Matching a wanted formation energy among crystals of space group R3

Which of 12 crystals of space group R3 has a formation energy of -3.06 eV/atom, within 0.10 eV/atom? To find out, the formation energy is calculated with PBEsol in VASP, one candidate at a time. From earlier calculations, the volume per atom of each candidate is already known:

\begin{tabular}{lr}
\hline
candidate & volume per atom (Å³) \\
\hline
LaAl2GaO6 & 10.387 \\
BaSrScNbO6 & 13.380 \\
In2GeSnO6 & 12.816 \\
Co3RuSi4 & 11.235 \\
BaScNbPbO6 & 13.553 \\
Ru3WGe4 & 14.383 \\
V2AgHO6 & 10.412 \\
GaAuSn2O6 & 11.966 \\
AlGa7Sb2As6 & 22.069 \\
Sc3Al3WO12 & 10.361 \\
Ta3Nb3AlPt & 16.946 \\
GaAu4Sb & 19.027 \\
\hline
\end{tabular}

Among crystals of space group R3, a larger volume per atom has mostly gone with a higher formation energy in earlier results, and the search uses this to pick candidates. The search starts with GaAuSn2O6, whose formation energy turns out to be -1.30 eV/atom. The result is too high. Aiming lower, we pick a candidate with a smaller volume per atom, namely Sc3Al3WO12 with 10.361 Å³, and obtain -3.07 eV/atom. That matches the target of -3.06 eV/atom within the tolerance, so the search ends with this crystal.